# Target band gap among crystals that contain silicon

Among 8 crystals that contain silicon, I search for a band gap of 1.576 eV within 0.090 eV, using RPBE in GPAW 26.7.0 for one candidate after another. The calculations start from structures previously relaxed with rev-vdW-DF2.

The table gives the known mean atomic mass of each candidate.

```
candidate  structure  mean atomic mass (u)
Si3GeSnC3       P3m1                 38.95
SiGeO4         P-4m2                 27.45
Si2Ge2SnC       P3m1                 55.36
WSi2GeO8       I-42m                 36.72
MoSiAs2O8         Pm                 33.49
WSiO4          P-4m2                 45.99
WSiAs2O8          Pm                 40.81
SiAs2TeO8         Pm                 36.13
```

For crystals that contain silicon, a higher mean atomic mass has mostly gone with a smaller band gap in earlier results, and this guided my choice. The first candidate is Si3GeSnC3, with a band gap of 0.000 eV. Too low, so next comes SiGeO4 with a lower mean atomic mass of 27.45 u, giving 2.930 eV. Drawing a straight line through the last two results, I expect the target at a mean atomic mass of about 32.76 u. MoSiAs2O8, with 33.49 u, is nearest and gives 1.613 eV. With this result, the search is complete. This is the crystal I was after.